In this protocol the biaxial strain in its plane is varied until the maximum zone-centre phonon frequency without LO shift of ZrBrN (single layer), calculated with LDA in VASP, matches 686.38 cm⁻¹ within 5.00 cm⁻¹. Runs are available at -2, -1, 0, +1 and +2 % and at no other setting.

The first run, at 0 %, gives 662.52 cm⁻¹.

This value is too low, and since a single run does not show which way to go, a second run is made at -2 %. It gives 708.29 cm⁻¹.

Fitting a straight line to the last two results suggests a setting of about -1.0 %. The run at -1 %, which is closest to this estimate, gives 685.52 cm⁻¹.

The result therefore agrees with the target of 686.38 cm⁻¹ within the tolerance, and no further runs are needed.